# Strain along [010] under uniaxial stress required for a target uniaxial stress in Ti3MoN2 (Imm2)

At which strain along [010] under uniaxial stress does the uniaxial stress of Ti3MoN2 (Imm2) come to 4.0 GPa, to within 0.5 GPa? Calculations with PBEsol in VASP 6.6.1 are used to find out. Calculations are available only at the following settings: -1.5, -0.75, +0.75 and +1.5 %.

A first calculation at -1.5 % yields -4.9 GPa.

More stretching needs more tensile stress, and the value so far is too low. The next run accordingly uses +0.75 % and yields 2.2 GPa.

A straight line through the last two runs reaches the target at about +1.32 %. The nearest available setting is +1.5 %, which gives 4.2 GPa.

This meets the target of 4.0 GPa within the tolerance, and the search stops here.